**Finding a crystal with a chosen substitution energy among antimony-doped crystals**

Which of 13 antimony-doped crystals has a substitution energy of 3.6 eV, within 0.2 eV? The substitution energy is calculated for one candidate at a time with r2SCAN+D3(BJ) in the unnamed plane-wave code. The following values of change in volume per atom come from earlier calculations on the candidates.

```
candidate   crystal structure                      defect  change in volume (%)
TiPdMoS6                   Cm  Sb-doped, cell of 27 atoms                   1.5
TaS2                     R-3m  Sb-doped, cell of 24 atoms                   3.9
HfSnSe2S2                P3m1  Sb-doped, cell of 24 atoms                   0.1
Pt5Te2Se8                C2/m  Sb-doped, cell of 30 atoms                  -0.4
Cu3PSe4                 I-42m  Sb-doped, cell of 40 atoms                   2.0
Pt3SnSe6S2               P3m1  Sb-doped, cell of 48 atoms                  -0.6
WMo2SnTe8                  Pm  Sb-doped, cell of 24 atoms                  -1.4
HfSn3S8                    Cm  Sb-doped, cell of 24 atoms                   0.1
In2SeS                    R3m  Sb-doped, cell of 32 atoms                   2.0
NbSnSeS3                   Cm  Sb-doped, cell of 36 atoms                   2.2
Zn2PN3                 Cmc2_1  Sb-doped, cell of 36 atoms                   6.7
HfSe2               CdI2 type  Sb-doped, cell of 27 atoms                   0.9
HfPtTe2Se2               P3m1  Sb-doped, cell of 24 atoms                  -2.3
```

Earlier results for antimony-doped crystals show that those with a larger change in volume per atom mostly have a higher substitution energy. This guides the choice of the next candidate.

The calculation for Sb-doped HfSn3S8, the first candidate, gives 1.1 eV. The result is below the target. The next candidate, Sb-doped TaS2, has a larger change in volume per atom of 3.9 % and gives 3.7 eV. This crystal is the one that was looked for, so the search ends after two runs.